The volume per atom of LiGa2AgS4 (I-42m) as a function of biaxial strain in the (001) plane

My aim in this section is to find the biaxial strain in the (001) plane at which LiGa2AgS4 (I-42m) attains a volume per atom of 19.96 Å³, to within 0.03 Å³. The calculations were done with PET-OMat-S+D3(BJ), using UPET. The available data are limited to the settings -1.2, 0, +1.2 and +2.4 %.

At +1.2 %, the starting point, the result is 20.40 Å³.

It is known that stretching a crystal usually gives it more volume. With the current value too high, this points me towards 0 %, where the result is 20.18 Å³.

A linear estimate from the last two results places the target near -1.2 %. I therefore ran at -1.2 %, the closest setting available, which gives 19.96 Å³.

That is close enough to 19.96 Å³, and the search is complete.

The following table gathers the runs described above in the order in which they were made.

```
strain (%)  volume per atom (Å³)
1.2                        20.40
0                          20.18
-1.2                       19.96
```